Using UPET 0.3.1 and PET-OMAD-S, we sought the strain along [0001] under uniaxial stress at which the isotopically pure lattice thermal conductivity at 300 K of ZnBeS2 (P3m1) comes to 34.1 W/(m K), with a tolerance of 0.2 W/(m K). Runs are available only at 0, +1, +2 and +3 %.

The first run, at 0 %, gives 34.8 W/(m K).
Since the first run was already at an end of the range and came out too high, all remaining settings lie on one side. +2 % is next and gives 33.0 W/(m K).
From a straight line through the last two runs, the estimate is +0.8 %. The run at +1 %, nearest to it, gives 34.0 W/(m K).
That matches 34.1 W/(m K) within tolerance, so the search stops here, after three runs.